**Finding the biaxial strain in the (001) plane that gives GaAgSeS (I2_12_12_1) a target density**

The density of GaAgSeS (I2_12_12_1) should come to 5.33 g/cm³, within 0.01 g/cm³. Runs with PBEsol in GPAW search for the biaxial strain in the (001) plane that gives it. We can run at -3, -2, -1 and 0 % only.

The first run, at 0 %, gives 5.27 g/cm³. Stretching a crystal usually lowers its density. With the current value too low, the next setting is -1 %, which yields 5.30 g/cm³. A straight line through the two latest runs hits the target at about -2.0 %. At -2 %, the nearest available setting, the result is 5.33 g/cm³. The target, 5.33 g/cm³, is reached within tolerance, so the search ends here after three runs.

All runs described above, in the order they were made:

| strain (%) | density (g/cm³) |
|---|---|
| 0 | 5.27 |
| -1 | 5.30 |
| -2 | 5.33 |